This search covers 11 crystals of space group P-42m. The target is a bulk modulus of 69.28 GPa, within 3.00 GPa, and each candidate gets its own GFN1-xTB run in tblite. Earlier calculations give the volume per atom of each candidate. They are listed below.

| candidate | volume per atom (Å³) |
|---|---|
| B4As2PN | 10.950 |
| Sc2Ga5InN8 | 11.928 |
| B4SbAs2P | 13.596 |
| Ga4SbAs2P | 24.806 |
| Si6SnPb | 25.190 |
| Al4SbAs2P | 22.375 |
| YGa6InN8 | 12.964 |
| Al4As2PN | 18.877 |
| ScIn6BN8 | 13.971 |
| In4AsP2N | 24.279 |
| Al2GaBAs4 | 19.817 |

We use a trend from earlier results for crystals of space group P-42m: where the volume per atom is larger, the bulk modulus is mostly lower. The first candidate is Sc2Ga5InN8. Its bulk modulus comes out as 97.44 GPa. Since the result is too high, the next candidate has a larger volume per atom: ScIn6BN8, at 13.971 Å³, giving 97.97 GPa. For ScIn6BN8, the value moved away from the target. The volume per atom does not explain everything, so we keep searching. Since the result is too high, the next candidate has a larger volume per atom: Al4As2PN, at 18.877 Å³, giving 72.56 GPa. From the last two results, a straight line gives about 19.510 Å³ for the volume per atom. We take Al2GaBAs4 (19.817 Å³) and get 78.13 GPa. The result for Al2GaBAs4 moved away from the target, against the rule of thumb. So the volume per atom is not all that counts. We continue. Since the result is too high, the next candidate has a larger volume per atom: Al4SbAs2P, at 22.375 Å³, giving 70.02 GPa. This is the crystal we wanted. We stop here.